**Screening crystals of four elements for a target transverse speed of sound**

Which of 13 crystals of four elements has a transverse speed of sound of 1.601 km/s, within 0.100 km/s? The candidates were calculated one at a time with PBEsol in VASP 6.6.1 to answer this. Previous calculations supply the mean nearest-neighbour distance for all candidates, listed in the table that follows.

| candidate | structure | mean nearest-neighbour distance (Å) |
|---|---|---|
| Zn2HgTeSe2 | P3m1 | 2.496 |
| In2SiGeO7 | Cm | 1.764 |
| VIn2PO8 | Amm2 | 1.705 |
| ScTaGe2O8 | I-4m2 | 1.803 |
| Mg2Hg2SeS3 | P3m1 | 2.509 |
| SiGe2SnO8 | C2/m | 1.845 |
| NaLiAg2Se2 | P4mm | 2.767 |
| CaGeBH | P3m1 | 1.729 |
| LiTiAlPd | F-43m | 2.637 |
| ZrSi2GeO8 | P-1 | 1.815 |
| LuGaIn2O6 | P-6m2 | 2.067 |
| Zn5TeSeS3 | Imm2 | 2.387 |
| LiHfAlPd | F-43m | 2.709 |

For crystals of four elements, previous results indicate that the transverse speed of sound is mostly lower when the mean nearest-neighbour distance is larger, and the search made use of this. For Zn2HgTeSe2, the first candidate, the calculated transverse speed of sound is 1.784 km/s. Being too high, the result leads to LiTiAlPd, a candidate with a larger mean nearest-neighbour distance of 2.637 Å. Its calculation gives 3.731 km/s. The value for LiTiAlPd runs counter to the rule of thumb and moves away from the target, so the mean nearest-neighbour distance alone does not settle the matter, and the search continues. Since the result lies above the target, the next candidate has a larger mean nearest-neighbour distance. It is NaLiAg2Se2, at 2.767 Å, and it gives 1.603 km/s. This is the crystal that was sought, and the search ends here.